### The maximum zone-centre phonon frequency without LO shift of Si3PbC4 (P3m1) as a function of strain along [11-20] under uniaxial stress

We search for the strain along [11-20] under uniaxial stress that brings the maximum zone-centre phonon frequency without LO shift of Si3PbC4 (P3m1) to 872.45 cm⁻¹, with a tolerance of 0.40 cm⁻¹. Each run uses PBE in the unnamed code. The choice of settings is limited to -0.75, 0, +0.75 and +1.5 %.

A first run at +0.75 % returns 875.36 cm⁻¹.

This is too high, and one run does not show which way to go. A second run at +1.5 % gives 872.63 cm⁻¹. The value is close enough to the target, so the search ends after two runs.